We look for a volume per atom of 11.57 Å³, within 0.80 Å³, among 15 crystals of two elements. The candidates are calculated one after the other with MACE-MPA-0, run in MACE.

The table below gives the mean atomic mass of each candidate, which is known in advance.

```
candidate     structure  mean atomic mass (u)
TlI           CsCl type                   166
Ti4C3               R3m                    33
NaBr          rock salt                    51
Ti2Cd            I4/mmm                    69
In3Sn            I4/mmm                   116
Si3Sn5             P3m1                    85
Ni2C             I4/mcm                    43
TbTe          rock salt                   143
SrGe4            I4/mmm                    76
FeP                Pnma                    43
ZnP2             Pna2_1                    42
Ag2Te      antifluorite                   114
SrF2           fluorite                    42
CuSe           P4_2/mmc                    71
TiAg             P4/nmm                    78
```

We can make use of earlier results for crystals of two elements. In those, the mean atomic mass and the volume per atom mostly rise together, so a higher mean atomic mass points to a larger volume per atom.

The search opens with In3Sn, whose volume per atom turns out to be 27.31 Å³. That is too high, so next we pick a crystal with a lower mean atomic mass: ZnP2, at 42 u. It gives 20.00 Å³. The value is above the target. We therefore choose Ti4C3, which has a lower mean atomic mass of 33 u, and obtain 11.74 Å³. The result lies within the tolerance, so we have found the crystal we wanted after three runs.